At what pressure does the maximum zone-centre phonon frequency without LO shift of Li2Te (antifluorite) come to 320.73 cm⁻¹, within 5.00 cm⁻¹? Calculations with PBEsol in VASP answer this. The available settings are limited to 0, 2, 4 and 6 GPa.

The first run, at 0 GPa, gives 304.97 cm⁻¹. The value from the first run, made at one end of the range of settings, is too low. The remaining candidates all lie on one side of it. Taking 4 GPa next, we get 355.51 cm⁻¹. A linear estimate from the last two runs points to about 1.2 GPa. The nearest setting we can use is 2 GPa, and it gives 331.92 cm⁻¹. Between the neighbouring settings 0 GPa and 2 GPa, the results bracket the target of 320.73 cm⁻¹, but neither lies within the tolerance. So no available setting works here. The nearest is 2 GPa, giving 331.92 cm⁻¹, and a straight line between the two results suggests the target would be met at about 1.2 GPa.